The aim was to find the biaxial strain in the (0001) plane that brings the volume per atom of SiGe (wurtzite) to 21.43 Å³, within a tolerance of 0.05 Å³, on the basis of LDA calculations carried out in VASP. Runs can be carried out only at 0, +1, +2 and +3 %, with no intermediate settings.

We began at 0 %, which yields 21.07 Å³. With the current value too low, the choice of the next setting follows from the fact that stretching a crystal usually gives it more volume. Accordingly, +1 % is calculated next and yields 21.43 Å³. The result lies close enough to 21.43 Å³ to fall within the tolerance, and no further runs are needed.